Task: find the biaxial strain in the (001) plane that gives ZrHfN2 (Pmmn) a strain normal to the plane of 0.477 %, within 0.100 %. The answer comes from PBE calculations done in CP2K. Runs can only be done at -2, -1, +1 and +2 %.

The first run, at +1 %, gives -0.522 %.

So far the result is too low. It is known that a crystal that is stretched in a plane usually gets thinner across it. This points to -2 % as the next setting, which gives 1.083 %.

A straight line through the last two runs reaches the target at about -0.9 %. The nearest available setting is -1 %, which gives 0.535 %.

This is within the tolerance. The search is complete.